The question is which biaxial strain in the (010) plane gives PdPtSi2 (P2_1/m) a mean nearest-neighbour distance of 2.439 Å, within a tolerance of 0.001 Å. Each step is a calculation with PBEsol, carried out in GPAW 26.7.0. Because runs can only be performed at 0, +1.2, +2.4 and +3.6 %, the question comes down to choosing among these settings.

To begin with, a run at 0 % gives 2.429 Å.

So far the result is too low. Physics offers a guide here: stretching a crystal usually moves its atoms apart. Following that hint, the next run uses +2.4 % and yields 2.448 Å.

On a linear estimate, the target lies at about +1.3 %. The nearest setting that can be used is +1.2 %, and it gives 2.439 Å.

This is within the tolerance of the target value, so no further runs are needed.